Electron affinity among films that contain arsenic

Among 8 films that contain arsenic, one is sought whose electron affinity equals 4.20 eV, to within 0.02 eV. Candidates are calculated one after another with LDA, using PySCF. The atomic positions and cell shapes were taken from earlier relaxations carried out with PBEsol. The table below lists the band gap of every candidate, taken from earlier calculations.

```
candidate	crystal structure	film	band gap (eV)
InAs(110)	zinc blende	6.4 Å	0.356
In4AsPN2(100)	–	8 Å, As at the surface	0.866
Al2InAsP2(11-20)	P3m1	4.0 Å	1.963
AlBSbAs(11-20)	P3m1	3.8 Å	0.744
In3As2P(110)	C222_1	17.1 Å	0.759
Al2InAs2P(100)	I-4m2	4.1 Å	1.544
Al5As4P(100)	Imm2	4.0 Å	2.008
AlIn2SbAs2(010)	Imm2	8.7 Å	0.677
```

Prior results for films that contain arsenic suggest that the electron affinity is mostly smaller where the band gap is larger, and the search makes use of this relation.

The first candidate is Al5As4P(100), and its electron affinity comes out at 4.02 eV.

The value lies below the target. The next candidate is therefore Al2InAs2P(100), with a smaller band gap of 1.544 eV, and its calculation yields 3.86 eV.

Against the expectation from the rule of thumb, Al2InAs2P(100) gives a value further from the target. The band gap is therefore not the sole factor, and the search proceeds. Since the value falls short of the target, the search turns to a crystal with a smaller band gap, namely In3As2P(110) (0.759 eV). The result is 4.20 eV.

The value lies within the tolerance of the target, and the crystal sought has been identified after three runs.